The question was at which biaxial strain in the (001) plane the in-plane stress of Ni2PdPtGe4 (Pm) would reach 2.125 GPa, within 0.400 GPa, and we answered it with PBEsol calculations in VASP. Only the settings -2, -1, +1 and +2 % are admissible for the calculations.

We opened with a run at -2 %. It returned -4.808 GPa.

Since more stretching needs more tensile stress, and our value was too low, we went to -1 % next. It came out at -2.321 GPa.

Going by a straight line through the two latest results, the target sat at roughly +0.8 %. The closest setting on offer was +1 %, which came out at 2.062 GPa.

So we had hit the target within the tolerance and stopped.